Target: ionisation energy of 3.821 eV, tolerance 0.090 eV. Candidates: 11 films that contain aluminium. Method: SCAN. Program: VASP. Calculations are made one candidate at a time. Structural relaxation was performed separately, with PBEsol. The candidates and their band gap, as obtained in earlier calculations:

| candidate | crystal structure | film | band gap (eV) |
|---|---|---|---|
| AlCoO3(0001) | R-3 | 8.6 Å | 2.482 |
| Sc3Al2N5(001) | Immm | 15.2 Å | 0.953 |
| AlIn2AsP2(11-20) | P3m1 | 8.2 Å | 1.508 |
| ScAl5SeC3S2(10-10) | – | 10 Å, Sc at the surface | 1.806 |
| Al3Sb2P(100) | Cmc2_1 | 12.5 Å | 1.437 |
| AlGa3AsP3(11-20) | R3m | 3.9 Å | 2.071 |
| Al5GaSeC3S2(10-10) | – | 10 Å, Ga at the surface | 1.715 |
| Al2Ga2InP5(100) | Imm2 | 7.8 Å | 1.357 |
| Al5InSeC3S2(10-10) | – | 10 Å, In at the surface | 1.140 |
| Al2SbAs(11-20) | R3m | 8.4 Å | 1.047 |
| Al2GaInP4(11-20) | P3m1 | 9.8 Å | 1.838 |

Among films that contain aluminium, a larger band gap has mostly gone with a higher ionisation energy in earlier results. The next candidate is chosen on this basis.

Run 1, AlGa3AsP3(11-20): 5.814 eV. Since the value exceeds the target, the search moves to a smaller band gap. Al2Ga2InP5(100), at 1.357 eV, gives 5.566 eV. To lower the result, Sc3Al2N5(001) is chosen, whose band gap is smaller (0.953 eV). Its value is 3.174 eV. From a linear estimate, the target corresponds to a band gap near 1.062 eV. Al2SbAs(11-20), with 1.047 eV, is the nearest remaining choice and gives 5.290 eV. The search ends here without a candidate. According to the rule that guided it and the values computed so far, the wanted crystal would have a band gap from 0.953 eV to 1.047 eV, and none of the candidates not yet computed lies in that interval. Of the crystals computed, Sc3Al2N5(001) came closest, at 3.174 eV.